**Finding the pressure that gives Ti2Ni (Fd-3m) a target lattice parameter a**

We run UPET with PET-MAD-S 1.6 at several values of the pressure until the lattice parameter a of Ti2Ni (Fd-3m) lies within 0.008 Å of 11.163 Å. The setup permits runs at 0, 1.5, 3, 4.5 and 6 GPa. No intermediate or further settings enter the calculation.

We begin with a run at 0 GPa. It gives 11.245 Å.

So far the value is too high. We know that pressure usually shortens the lattice parameters. The next run therefore uses 1.5 GPa and returns 11.201 Å.

A straight line through the last two runs reaches the target at about 2.8 GPa. The nearest available setting is 3 GPa, and it gives 11.159 Å.

The value falls within the tolerance. We stop the search.